Sought: the biaxial strain in the (001) plane at which TiNi2Pt2Mo (C2/m) has a volume per atom of 14.322 Å³, within 0.020 Å³. Calculated with PBE in GPAW. No settings other than -1, 0, +1 and +2 % are available for runs.

The first run, at 0 %, gives 14.064 Å³. So far the result is too low, and because stretching a crystal usually gives it more volume, the search moves to +2 %: 14.314 Å³. This meets the target within the tolerance. The search ends after two runs.